We look for the biaxial strain in the (010) plane at which CoIr (Pm) has a net spin moment per atom of 0.79 μB. A result within 0.01 μB of this counts as a match. All runs use PBE in VASP 6.6.1. To answer this, we work with a short list of settings: -3, -2, -1 and 0 %. No other settings can be used for the runs.

To start, we run the calculation at -3 %. It gives 0.75 μB.

A value that is too low at an extreme setting narrows the search a good deal: only the settings on one side are left. Following this, we move on to -1 %. The calculation gives 0.82 μB.

The last two runs define a straight line, and that line reaches the target near -1.9 %. The closest setting on offer is -2 %. It gives 0.78 μB.

Because this is within the tolerance, the search is finished after three runs.